This report covers a search for the strain along [010] under uniaxial stress that gives TaNb2VO10 (Pm) a mean nearest-neighbour distance of 1.8259 Å within 0.0008 Å, based on PBE calculations in GPAW. Runs can only be made at the following settings: -2.4, -1.2, 0, +1.2 and +2.4 %.

A first run at -2.4 % gives a value of 1.8151 Å.

Status: the value is too low. It is known that stretching a crystal usually moves its atoms apart. Setting 0 % lies on the side this indicates, and its result is 1.8233 Å.

Fitting a straight line to the last two results puts the target near +0.8 %. A run at +1.2 %, the nearest available setting, yields 1.8275 Å.

No available setting meets the target. Settings 0 % and +1.2 % are adjacent and bracket 1.8259 Å, yet both miss it by more than the tolerance. Closest result: +1.2 %, with 1.8275 Å. A straight line between the two results crosses the target near +0.7 %.